Among 13 crystals of three elements, the task is to find one with an effective electron mass of 0.13 mₑ, within 0.02 mₑ. Candidates were run with mBJ in VASP, one by one. The crystal structures were relaxed beforehand with PBEsol, a different method from the one used for the values here.

The table lists the minimum direct gap of the candidates, as obtained in earlier calculations.

```
candidate  structure  minimum direct gap (eV)
LuYO3            R3c                    6.675
Al4As3P         Amm2                    2.149
LiInS2          P3m1                    1.857
ScGaN2          R-3m                    3.757
CsRbF2        P4/mmm                    8.238
AlBP2           P3m1                    1.921
Al3Ga4As7         P1                    2.025
Mg2Zn3O5        Imm2                    3.210
TiSi2C3         P3m1                    1.671
MgHgSe2         P3m1                    1.193
In2Si2O7        C2/m                    5.074
ZnHgS2          P3m1                    1.687
In2Cd3O6         R3m                    1.791
```

Earlier results for crystals of three elements show that those with a larger minimum direct gap mostly have a larger effective electron mass. This guides the choice of the next candidate.

First in line is Mg2Zn3O5. Its effective electron mass is 0.40 mₑ. That is too high, so a crystal with a smaller minimum direct gap comes next: Al3Ga4As7, with a minimum direct gap of 2.025 eV. It gives 0.12 mₑ. So this is the crystal we were after, and no further candidates need checking.